What share of Cu replaced by Be gives Cu (fcc) the lattice parameter a we are after

The question was at which share of Cu replaced by Be the lattice parameter a of Cu (fcc) reaches 3.549 Å, to within 0.001 Å. I've tried to answer it with SOGGA calculations in VASP 6.6.1. Bear in mind that the only settings available for runs are 0, 1.85, 3.7 and 6.25 %.

I started at 3.7 %, which gave 3.543 Å. Since the result is below the target and one run says nothing about the direction, I ran a second calculation at 6.25 %, which came to 3.537 Å. Fitting a straight line to the last two runs points to about 1.2 %. The run at 1.85 %, as close to that as the settings allow, gave 3.549 Å. That falls within the tolerance, so no further runs were needed.

The table below gathers all of those runs, in the order they were made.

```
share replaced (%)  a (Å)
3.7                 3.543
6.25                3.537
1.85                3.549
```